Problem: at which biaxial strain in the (0001) plane does the maximum zone-centre phonon frequency without LO shift of SnSeS (P3m1) reach 285.9 cm⁻¹, within 1.0 cm⁻¹? We answer this with calculations using SevenNet-l3i5+D3(BJ) in SevenNet. Only the settings 0, +1, +2 and +3 % are available for the calculations.

A first calculation at 0 % yields 305.6 cm⁻¹. The first setting lies at the end of the range. Its value is too high. So the search continues on the one side that is left, with +2 %. This gives 292.5 cm⁻¹. We draw a straight line through the last two results. It meets the target near +3.0 %. We run at +3 %, the closest setting, and get 285.4 cm⁻¹. The value matches the target within the tolerance. The search is complete after three runs.